The question is which of 12 crystals of three elements has a bulk modulus of 218.2 GPa, within 8.0 GPa. We calculate the bulk modulus with PET-OMAD-S in UPET, one candidate at a time.

Each candidate's mean nearest-neighbour distance is already known from earlier calculations, and the table shows them.

| candidate | structure | mean nearest-neighbour distance (Å) |
|---|---|---|
| Li8TeS3 | Pm-3m | 2.51 |
| SrSi2Sn2 | P-3m1 | 2.80 |
| TiPdSi2 | Pmc2_1 | 2.45 |
| Si2Ge3Sn | P3m1 | 2.45 |
| Ta6SiC5 | C2/m | 2.20 |
| Ta3NbSe6 | Pm | 2.56 |
| ZrHf4C5 | C2/m | 2.30 |
| Ta3Nb3Pb2 | R32 | 2.73 |
| HfPdSi | half-Heusler | 2.60 |
| Ca2SbCl | P3m1 | 2.86 |
| Mg3Cu2Ag3 | C222 | 2.74 |
| Bi4Sb3As | R3m | 2.91 |

Among crystals of three elements, a larger mean nearest-neighbour distance has mostly gone with a lower bulk modulus in earlier results, so we can use the mean nearest-neighbour distance as a guide.

We start with Ca2SbCl, and its bulk modulus comes out at 30.0 GPa.

The result is below the target, so we pick a crystal with a smaller mean nearest-neighbour distance, namely ZrHf4C5 at 2.30 Å, and get 223.4 GPa.

So this crystal is the match, and the search ends after two runs.